The search covers 9 crystals of space group I4/mmm that contain chlorine. The goal is a minimum direct gap of 4.78 eV, within 0.10 eV. One by one, candidates get a PBE calculation in the unnamed plane-wave code.

Past calculations have worked out the formation energy for each of these crystals. The table below collects them.

```
candidate    formation energy (eV/atom)
Sr2CaCl6                        -2.3000
CaPb2Cl6                        -1.4567
Na4MgTe2Cl2                     -1.1890
CdPb2Cl6                        -0.9977
ZnPb2Cl6                        -1.0335
Ba2CaCl6                        -2.4337
Na4CaTe2Cl2                     -1.3739
SrPb2Cl6                        -1.4817
Cs2RbCl3                        -2.0004
```

Earlier results for crystals of space group I4/mmm that contain chlorine show a pattern. Those with a higher formation energy mostly have a smaller minimum direct gap. This guides the choice of the next candidate.

For ZnPb2Cl6, the first candidate, the minimum direct gap is 2.76 eV. Too low. Cs2RbCl3 has a lower formation energy, namely -2.0004 eV/atom, so it comes next. It gives 4.80 eV. This is the crystal the search was looking for.